Calculations with SevenNet-0 in SevenNet 0.13.0, done one candidate at a time, were used to find which of 15 crystals of four elements has an elastic constant C33 of 372 GPa, within 10 GPa.

The table lists the mean nearest-neighbour distance for each candidate, from previous calculations.

| candidate | mean nearest-neighbour distance (Å) |
|---|---|
| LaYSc2O6 (R3) | 2.16 |
| Al4CoAgRu2 (R-3m) | 2.49 |
| ZrSi5Ge3C3 (P3m1) | 2.09 |
| PrYO2F2 (R3m) | 2.37 |
| Ga4SbAsP2 (P-42m) | 2.44 |
| ZrHfNbN3 (P3m1) | 2.24 |
| BaRu2PbO6 (P4/mmm) | 2.17 |
| Al3NiPtRh (P3m1) | 2.56 |
| ZrVIrSi2 (I-4m2) | 2.48 |
| Hf2TiCN2 (P3m1) | 2.21 |
| AlGaCdS4 (I-4) | 2.32 |
| La2FeMoSi2 (P-4m2) | 2.66 |
| SrZrNi2Sb2 (R3m) | 2.67 |
| AlGaCu2O4 (P-3m1) | 1.90 |
| Al2In2SbAs3 (R3m) | 2.57 |

Previous results for crystals of four elements say that a larger mean nearest-neighbour distance mostly means a lower elastic constant C33, at least within this group. The search relies on that. Starting with Al4CoAgRu2, the elastic constant C33 comes out as 219 GPa. That is below target. Next is Hf2TiCN2, with a smaller mean nearest-neighbour distance of 2.21 Å. Result: 378 GPa. That is close enough to 372 GPa to be within the tolerance, so this crystal is the one sought.